Calculations with PBEsol, run in GPAW 26.7.0, can tell us at which share of Te replaced by Se the lattice parameter b of BiSbTe3 (single layer) comes to 7.0561 Å, within a tolerance of 0.0100 Å. It helps to keep in mind that the calculations cover just 0, 16.7, 66.7, 83.3 and 100 %, and nothing beyond these settings.

The search opens at 83.3 %, with a result of 7.0789 Å. That is too high, and a single run does not show which way to move, so a second run is made at 16.7 %. It gives 7.3495 Å. The wrong direction, as it turned out. A run at 100 %, on the other side, yields 7.0160 Å. The search ends without a match. Between 83.3 % and 100 %, which sit next to each other among the available settings, the result passes through 7.0561 Å, but neither run lands close enough. Of the two, 83.3 % comes nearest, at 7.0789 Å. Interpolating in a straight line suggests the target would be reached at about 89 %.